Search of crystals of three elements for a given elastic constant C44

Which of 14 crystals of three elements has an elastic constant C44 of 43 GPa, within 5 GPa? The elastic constant C44 is calculated with MACE-MPA-0 in MACE, one candidate at a time. Earlier calculations provide the mean nearest-neighbour distance of every candidate, listed below.

```
candidate	mean nearest-neighbour distance (Å)
FeNi3Pt4 (P-4m2)	2.61
HfZnO3 (R-3c)	1.98
YTaMo4 (F-43m)	2.84
MgSnN2 (P-6m2)	2.15
Mg4ZnSe5 (I4/m)	2.73
MnCoPd (P3m1)	2.51
Mg2TeSe (R3m)	2.66
CsCdCl3 (cubic perovskite)	2.89
MgZnTe2 (R3m)	2.73
Al2CoNi2 (I4/mmm)	2.45
Sc2AlN3 (I4/mmm)	2.13
KFe2Hg9 (P6/mmm)	2.91
TiMoN2 (R-3m)	2.13
HgGeO3 (R-3c)	2.03
```

In earlier results for crystals of three elements, the elastic constant C44 is mostly lower where the mean nearest-neighbour distance is larger. Candidates are chosen accordingly.

For KFe2Hg9, the first candidate, the elastic constant C44 is 11 GPa. To bring the value up, Mg4ZnSe5 with a smaller mean nearest-neighbour distance (2.73 Å) is calculated next: 42 GPa. With the result inside the tolerance of the target, this crystal is the one sought. The search took two runs.